**Tuning the minimum direct gap of Al2SeS (P-6m2) through the biaxial strain in the (0001) plane**

We searched for the biaxial strain in the (0001) plane that gave Al2SeS (P-6m2) a minimum direct gap of 1.519 eV, within 0.070 eV. The calculations used PBE+D3(BJ) in GPAW. The answer had to come from runs at 0, +1.5, +3 and +4.5 %. Those were the only settings allowed.

The first run was at 0 %. It gave 2.337 eV. The first run had used the setting at one end of the range. Its result was too high. Only settings on one side were left. The next was +3 %. It gave 1.671 eV. That moved toward the target, but too little. We went further, to +4.5 %. It gave 1.343 eV. The target of 1.519 eV fell between the results for +3 % and +4.5 %. These were neighbours among the settings. Neither came within the tolerance. The search found no setting. The nearest result was 1.671 eV, for +3 %. A linear estimate put the target at about +3.7 %.

For reference, every run is listed below in the order it was made.

```
strain (%)  minimum direct gap (eV)
0                             2.337
3                             1.671
4.5                           1.343
```